Screening crystals that contain phosphorus by minimum direct gap

Of 16 crystals that contain phosphorus, we looked for one with a minimum direct gap of 0.397 eV to within 0.060 eV, calculating the minimum direct gap with LDA in Elk 10.4.9 for one candidate at a time. The structures had been relaxed beforehand with r2SCAN.

Below is the mean atomic mass of each candidate, which was known before the search.

```
candidate   structure  mean atomic mass (u)
CsK2P         Heusler                    61
Al3AsP2          Imm2                    36
AlInSbP          Pmm2                    74
InP          wurtzite                    73
Ga2AsP           P3m1                    61
K4ZnP2           R-3m                    41
Ga4AsP3         P-43m                    56
BP           wurtzite                    21
Al2GaP3         I-4m2                    36
AlInAsP          Pmm2                    62
GaAlP2          P-4m2                    40
Al2Ga2As3P      P-4m2                    56
Si3P4           P-43m                    30
B2PN             P3m1                    17
Na4HgP2          R-3m                    51
Ca3P2           P-3m1                    36
```

Among crystals that contain phosphorus, earlier results had shown that the minimum direct gap was mostly smaller where the mean atomic mass was higher. We used this to pick candidates.

1. We started with Ga4AsP3, which gave 1.130 eV.
2. Too high: the next choice was AlInSbP, whose mean atomic mass was higher at 74 u. The result was 0.160 eV.
3. The linear estimate pointed to a mean atomic mass of about 70 u. Among the remaining candidates, InP was nearest with 73 u, and it gave 0.417 eV.

This was the crystal being looked for, and the search ended there.